At what thickness of a film with (010) faces does the surface energy of AlBN2 (Pmc2_1) reach 2.850 J/m², within 0.006 J/m²? Calculations with PBEsol in Quantum ESPRESSO 7.5 answer this. Calculations can be run at 5, 10, 15 and 20.1 Å and at no other settings.

At 10 Å, the first result is 2.957 J/m².

Too high. A single run cannot show the direction, so 5 Å is tried next. It gives 2.846 J/m².

The search ends here, after two runs. The result is within the tolerance.